Using PET-OMat-S in UPET 0.3.1, we look for the pressure at which SiGe3 (P-4m2) has a lattice parameter a of 3.9308 Å, give or take 0.0060 Å. The workflow can run calculations only at 0, 2, 4, 6 and 8 GPa.

A first run at 0 GPa yields 4.0172 Å.

The current value is too high. Since pressure usually shortens the lattice parameters, the next setting has to lie on the side that corrects this, which is 2 GPa. It gives 3.9790 Å.

Fitting a straight line to the last two runs places the target at about 4.5 GPa. We take 4 GPa, the nearest available setting, which yields 3.9449 Å.

That step helped but did not reach the target. A run further on, at 6 GPa, gives 3.9142 Å.

The workflow stops here and reports that no setting reaches the target. The target of 3.9308 Å lies between the results of the adjacent settings 4 GPa and 6 GPa, and neither is within the tolerance. Of the two, 4 GPa is closer, giving 3.9449 Å. A linear estimate between them suggests about 4.9 GPa.

The following table gives each run from the steps above, in the order in which they were made.

| pressure (GPa) | a (Å) |
|---|---|
| 0 | 4.0172 |
| 2 | 3.9790 |
| 4 | 3.9449 |
| 6 | 3.9142 |